Target: a band gap of 0.295 eV for InAlSb2 (R3m), tolerance 0.008 eV. Variable: strain along [0001] under uniaxial stress. Calculations: RPBE in VASP. Before these calculations, all structures had been relaxed with PBE. Calculations can be carried out for -3, -2, -1 and 0 % only, and at no other setting.

Starting at −2 %, the calculation gives 0.431 eV. The result is above the target. A second run at −1 % is needed to see which way to go, and it gives 0.365 eV. From a straight line through the two latest results, the target falls at roughly +0.1 %. The closest available setting is 0 %. It yields 0.295 eV. The target of 0.295 eV is met within tolerance, and the search stops here.